For TiNbV2Si4 (Pmmm), I look for the biaxial strain in the (010) plane that brings the in-plane stress to -3.5 GPa, with a tolerance of 0.7 GPa. Each run is a PBEsol calculation in VASP 6.6.1. For this question, I am limited to -2, -1, +1 and +2 %.

My first run is at +2 %. The result is 5.5 GPa. My result is too high at this point. Since more stretching needs more tensile stress, the next setting should be -1 %. It gives -3.5 GPa. This is within the tolerance, so the search ends here.